Target: a strain normal to the plane of -1.785 % for SiO2 (P6_3/mmc), within 0.200 %. The setting varied is biaxial strain in the (10-10) plane, and each run is carried out with BKS in LAMMPS 22 Jul 2025. Calculations can be carried out only at -1.6, -0.8, +0.8 and +1.6 %, so any answer is restricted to these settings.

The first run, at -0.8 %, gives 0.855 %. At this point the result is too high. It is known that a crystal that is stretched in a plane usually gets thinner across it, so the search moves to +0.8 %, obtaining -0.842 %. A linear estimate from the last two results puts the target at roughly +1.69 %, so the next run is at +1.6 %. It gives -1.664 %. That is within the tolerance of the target value, and no further runs are needed.

A complete list of the runs, in chronological order, is given below.

```
strain (%)	normal strain (%)
-0.8	0.855
0.8	-0.842
1.6	-1.664
```